Search over strain along [11-20] under uniaxial stress for a target density of Cu2AuI3 (P3m1)

Target: density of Cu2AuI3 (P3m1) equal to 6.89 g/cm³ (tolerance 0.01 g/cm³). Varied: strain along [11-20] under uniaxial stress. Method: PBEsol, VASP 6.6.1. Runs exist for -2.4, -1.2, 0, +1.2 and +2.4 % only. Other settings are not covered.

The first run, at +1.2 %, gives 6.91 g/cm³. The current value is too high. Since stretching a crystal usually lowers its density, the next setting is +2.4 %, which gives 6.89 g/cm³. This is within the tolerance, and the search ends.